Among 10 crystals of three elements, I am looking for one with a minimum direct gap of 0.9 eV, within 0.1 eV. I calculate the minimum direct gap one candidate at a time with PBE in CP2K 2026.2. The crystal structures used here had already been relaxed with PBEsol before I ran these calculations. The candidates are listed below with their known values of mean atomic mass.

```
candidate	mean atomic mass (u)
Pb4TeSe3 (C2/m)	149
Zr4SiO10 (R-3m)	37
Zr3HfS8 (Pmm2)	59
AlGa2N3 (P6_3mc)	35
NaRhO2 (R-3m)	39
TlBiTe2 (R-3m)	167
Sc3AlO6 (Cm)	26
SrSnS3 (R3m)	61
TaNbO5 (Pm)	51
BaHf2O5 (C2/m)	72
```

Earlier results for crystals of three elements indicate that the minimum direct gap tends to be smaller when the mean atomic mass is higher, so I chose candidates with this in mind.

The first calculation, for Pb4TeSe3, gives 0.2 eV. Since the result is too low, I moved to SrSnS3, whose mean atomic mass is lower at 61 u. The result is 0.7 eV. Drawing a straight line through the two latest results suggests a mean atomic mass of roughly 26 u. The closest remaining crystal is Sc3AlO6, at 26 u, which yields 3.8 eV. From a linear estimate over the last two runs, the mean atomic mass should be about 59 u. The closest remaining candidate is Zr3HfS8 at 59 u, which gives 0.9 eV. This is the crystal I was looking for, so the search ends after four runs.